The question is at which biaxial strain in the (010) plane the in-plane stress of MnFeNi2 (Pmmm) reaches -3.8 GPa. A tolerance of 0.4 GPa is allowed. Calculations with PBEsol in VASP answer it. Only the following settings can be computed: -1.5, -0.75, +0.75 and +1.5 %.

The first run is at +0.75 %. It gives 1.8 GPa. The value so far is too high. We know that more stretching needs more tensile stress. The next setting is therefore -1.5 %. It gives -4.0 GPa. That lies within the tolerance. The search took two runs. An interpolation between the runs puts exactly -3.8 GPa at about -1.422 %.